This search looks for the shear strain between [110] and [001] at which the mean nearest-neighbour distance of CdSiAs2 (I-42d) comes to 2.4681 Å, within 0.0007 Å. Each run uses B3LYP+SOC in the unnamed plane-wave code. Only the values 0, +1.5, +3 and +4.5 % can be sampled in the calculations.

A first run at 0 % yields 2.4735 Å. Run one used the outermost setting, and the value came out too high. The remaining settings are all on one side. The search moved to +3 %. This run gave 2.4637 Å. The last two runs, joined by a straight line, point to about +1.7 %. At +1.5 %, the nearest available setting, the result is 2.4684 Å. The result is within the tolerance, so the search stops. In total we made three runs.